A search of crystals that contain tin for a given band gap

Task: find which of 11 crystals that contain tin has a band gap of 1.7 eV, within 0.1 eV. Band gap is calculated one candidate at a time with PBE in ABINIT 10.8.3. The mean nearest-neighbour distance of each candidate is known from earlier calculations and is listed below.

```
candidate           mean nearest-neighbour distance (Å)
HfSnS4 (Imma)                                    2.5684
Y2MgAu2Sn (P3m1)                                 2.8697
Ba2TiSnO6 (Pmm2)                                 2.1488
Zr2PtSnS8 (C2/m)                                 2.4853
SiSn (CsCl type)                                 3.0399
LiMgAuSn (F-43m)                                 2.9045
Cs2SnH6O6 (R-3)                                  1.3204
Cs2SnPbBr3Cl3 (Pm)                               3.0343
SrSnB2O6 (R-3)                                   1.5701
SnTe (WC type)                                   3.2275
SnPb3 (Fm-3m)                                    3.4360
```

For crystals that contain tin, earlier results link a larger mean nearest-neighbour distance to a smaller band gap in most cases. This trend guides which candidate comes next. Candidate one, Y2MgAu2Sn, yields 0.0 eV. Ba2TiSnO6 follows, chosen for its smaller mean nearest-neighbour distance of 2.1488 Å. Result: 1.7 eV. That meets the target within the tolerance. This crystal is the one sought, and the search ends here.